## Biaxial strain in the (001) plane as a control on the strain normal to the plane of TiSiGe (F222)

The aim here is to find the biaxial strain in the (001) plane at which TiSiGe (F222) attains a strain normal to the plane of −0.36 %, to within 0.04 %. The strain normal to the plane is computed with PBEsol in VASP. It should be kept in mind that the calculations were restricted to -1, -0.5, +0.5 and +1 %.

We begin at −0.5 %, where the calculation yields 0.20 %.

The current value is too high, and the physics offers a clear guide here: a crystal that is stretched in a plane usually gets thinner across it. Following this, the search turns to +1 %, where the value is −0.34 %.

This meets the target of −0.36 % within the tolerance, which concludes the search after two runs.